## Target mean nearest-neighbour distance for Ta2O5 (I4/mmm): search over pressure

Calculations with PBE in CP2K are used to determine the pressure at which the mean nearest-neighbour distance of Ta2O5 (I4/mmm) equals 1.888 Å, within 0.001 Å. Calculations are available only at the following settings: 0, 1.5, 3, 4.5 and 6 GPa.

Starting at 0 GPa, the calculation returns 1.907 Å. It is known that pressure usually brings the atoms closer together. As the value was too high, the search moved to 3 GPa, and the result was 1.894 Å.

A linear estimate based on the last two runs points to about 4.4 GPa, and the nearest available setting, 4.5 GPa, yields 1.888 Å. This is within the tolerance, and the search was stopped after three runs.